## Choosing the pressure for a desired density in Ta3NbO10 (Amm2)

Using PBEsol as run in VASP, calculations are performed for Ta3NbO10 (Amm2) at several values of the pressure until its density lies within 0.02 g/cm³ of 5.66 g/cm³. It should be kept in mind that the runs are restricted to the settings 0, 1.5, 3 and 4.5 GPa.

The first calculation, at 0 GPa, gives 5.46 g/cm³. So far the value is too low. Since pressure raises the density, the next setting should lie on the side that corrects this, and 3 GPa was chosen. It gave 5.67 g/cm³. The value now agrees with the target of 5.66 g/cm³ within the tolerance, and the search is complete after two runs. By interpolation between the calculated results, exactly 5.66 g/cm³ would correspond to a setting of about 2.86 GPa.